# Search over biaxial strain in the (100) plane for a target band gap of CuSnH12N2O6 (P-1)

This section finds the biaxial strain in the (100) plane giving CuSnH12N2O6 (P-1) a band gap of 0.606 eV, within 0.006 eV, using PBEsol+D3 calculations in GPAW 26.7.0. Input structures: relaxed with r2SCAN+D3(BJ). No runs are provided outside the set -3, -1.5, 0, +1.5 and +3 %.

Starting value: 0.669 eV at 0 %. The value is above the target, and the direction of change is not yet known. A second run at -3 % gives 0.607 eV. The result matches 0.606 eV within the tolerance. The search ends after two runs.